# Finding the pressure that gives PbS (rock salt) a chosen volume per atom

We want the volume per atom of PbS (rock salt) to come to 24.89 Å³, within 0.08 Å³, and ask which pressure achieves this. The answer comes from PET-OMAD-S calculations in UPET 0.3.1. We can carry out runs at 0, 1, 2, 3 and 4 GPa and at no other settings.

The search opens with a run at 0 GPa, which gives 25.74 Å³. So far the value is too high. Physics gives a clear hint here: pressure lowers the volume per atom. Following that hint, we move to 1 GPa and obtain 25.27 Å³. By a straight-line estimate from the two latest runs, we need about 1.8 GPa. The closest setting is 2 GPa, which gives 24.84 Å³. This meets the tolerance, and no further runs are needed.